For Bi2S3 (single layer), the biaxial strain in its plane is varied until the calculated mean nearest-neighbour distance equals 2.826 Å within 0.001 Å. All runs use SevenNet-0 in SevenNet. Calculations are available only at the settings 0, +1.2, +2.4 and +3.6 %.

The first run, at +2.4 %, gives 2.816 Å. The value so far is too low. Since stretching a crystal usually moves its atoms apart, the next run used +3.6 %, which gave 2.826 Å. Since this value is within the tolerance of the target value, no further runs are needed.